### BPO4 (I-4): finding the right biaxial strain in the (001) plane for a target volume per atom

Here's the question. At what biaxial strain in the (001) plane does the volume per atom of BPO4 (I-4) reach 10.65 Å³, within 0.02 Å³? We answer it with r2SCAN+D3(BJ) calculations in VASP. We can't pick any setting we like. We can run at 0, +0.75, +1.5 and +2.25 %, and only there.

First run: 0 %. Result: 10.32 Å³. Right now we are too low. Here is the physics: stretching a crystal usually gives it more volume. That points to +0.75 %. The result is 10.43 Å³. Put a straight line through those two points. The target sits at roughly +2.25 %. We run +2.25 %, the nearest setting, and get 10.65 Å³. This one is within the tolerance. So we are finished. It took three runs.